Among 11 mercury-doped crystals that contain phosphorus, we looked for a change in volume per atom of -0.44 %, within 0.08 %. The change in volume per atom was computed with SevenNet-0 in SevenNet for one candidate at a time.

The candidates and their distance to the site's neighbours, taken from earlier calculations, are given below.

| candidate | crystal structure | defect | mean distance to neighbours (Å) |
|---|---|---|---|
| GaIn2As2P | P3m1 | Hg-doped, cell of 24 atoms | 2.636 |
| BP | wurtzite | Hg-doped, cell of 72 atoms | 2.424 |
| Ga4In2Sb5P | Pm | Hg-doped, cell of 24 atoms | 2.793 |
| GaAlP2 | P-4m2 | Hg-doped, cell of 32 atoms | 2.543 |
| AlP | zinc blende | Hg-doped, cell of 54 atoms | 2.532 |
| ZnCdSi2P4 | I-4 | Hg-doped, cell of 40 atoms | 2.570 |
| Al6GaSbP6 | R3m | Hg-doped, cell of 42 atoms | 2.691 |
| SrCdPI | Pmm2 | Hg-doped, cell of 32 atoms | 2.417 |
| Cd2Si2As3P | C2 | Hg-doped, cell of 32 atoms | 2.672 |
| Ga2SbP | R3m | Hg-doped, cell of 32 atoms | 2.681 |
| In2SbP | P3m1 | Hg-doped, cell of 36 atoms | 2.722 |

For mercury-doped crystals that contain phosphorus, earlier results show that the change in volume per atom is mostly smaller where the distance to the site's neighbours is larger. The search made use of this.

1. For Hg-doped Al6GaSbP6, the first candidate, the change in volume per atom is 0.44 %.
2. The result exceeds the target. Hg-doped Ga4In2Sb5P, with its larger distance to the site's neighbours of 2.793 Å, gives -0.51 %.

It is therefore the crystal we were looking for. The search took two runs.